Runs with PBEsol in SIESTA 5.4.2 determine at which share of Sn replaced by Pb the lattice parameter a of Sn (I4_1/amd) comes to 6.0481 Å, within 0.0200 Å. No settings other than 0, 25, 50, 75 and 100 % are available for runs.

At 25 % the result is 5.9618 Å. Too low, with no direction known from one run. A second run at 75 % yields 6.1420 Å. Taking the last two runs as a straight line, the target falls at about 49 %. The closest setting available, 50 %, yields 6.0556 Å. That is close enough to the target, so the search stops here.

The following table collects the runs in the sequence in which they were performed.

\begin{tabular}{lr}
\hline
share replaced (\%) & a (Å) \\
\hline
25 & 5.9618 \\
75 & 6.1420 \\
50 & 6.0556 \\
\hline
\end{tabular}